Searching indium-doped crystals for a target gap between filled and empty levels

The gap between filled and empty levels of 14 indium-doped crystals is not yet known. One with 0.381 eV, within 0.080 eV, is wanted. They are calculated one at a time with HSE06 in the unnamed code. The table below gives the change in volume per atom of each candidate, taken from earlier calculations.

```json
[
  {"candidate": "CaSc2O4", "crystal structure": "Cmcm", "defect": "In-doped, cell of 42 atoms", "change in volume (%)": -0.91},
  {"candidate": "Zn3Cd2Se4S", "crystal structure": "R3m", "defect": "In-doped, cell of 40 atoms", "change in volume (%)": 0.99},
  {"candidate": "Bi2SeO2", "crystal structure": "I4/mmm", "defect": "In-doped, cell of 25 atoms", "change in volume (%)": -1.10},
  {"candidate": "CdSiSnO5", "crystal structure": "C2/c", "defect": "In-doped, cell of 32 atoms", "change in volume (%)": 3.79},
  {"candidate": "Sr2SnO4", "crystal structure": "Cmce", "defect": "In-doped, cell of 28 atoms", "change in volume (%)": 1.07},
  {"candidate": "Zn2GeSnAs4", "crystal structure": "I-4", "defect": "In-doped, cell of 40 atoms", "change in volume (%)": -0.10},
  {"candidate": "MgAg2SnTe4", "crystal structure": "I-42m", "defect": "In-doped, cell of 40 atoms", "change in volume (%)": 0.78},
  {"candidate": "Ta2O5", "crystal structure": "C2/c", "defect": "In-doped, cell of 28 atoms", "change in volume (%)": 2.93},
  {"candidate": "TiS2", "crystal structure": "I4_1/amd", "defect": "In-doped, cell of 24 atoms", "change in volume (%)": 2.50},
  {"candidate": "MgTe", "crystal structure": "R3m", "defect": "In-doped, cell of 42 atoms", "change in volume (%)": 1.11},
  {"candidate": "LiNbO3", "crystal structure": "R3c", "defect": "In-doped, cell of 40 atoms", "change in volume (%)": 1.87},
  {"candidate": "Sc2Ge2O7", "crystal structure": "C2/m", "defect": "In-doped, cell of 33 atoms", "change in volume (%)": 3.72},
  {"candidate": "SiGe4SnN8", "crystal structure": "I-4", "defect": "In-doped, cell of 28 atoms", "change in volume (%)": 3.14},
  {"candidate": "CdP2", "crystal structure": "Pna2_1", "defect": "In-doped, cell of 24 atoms", "change in volume (%)": 0.79}
]
```

Among indium-doped crystals, those with a larger change in volume per atom mostly have a larger gap between filled and empty levels. Earlier results show this. The search uses it.

In-doped Ta2O5 goes first and gives 1.942 eV. This is above the target. A candidate with a smaller change in volume per atom is needed, and In-doped Zn2GeSnAs4 (-0.10 %) is chosen. It gives 0.000 eV. Joining the last two results with a straight line gives a target change in volume per atom of about 0.49 %. Next is In-doped MgAg2SnTe4, the closest left at 0.78 %. It gives 0.000 eV. The value is too low. So the next pick is In-doped MgTe, whose change in volume per atom is larger, at 1.11 %. It gives 0.406 eV. Its value meets the target of 0.381 eV. This is the crystal that was looked for.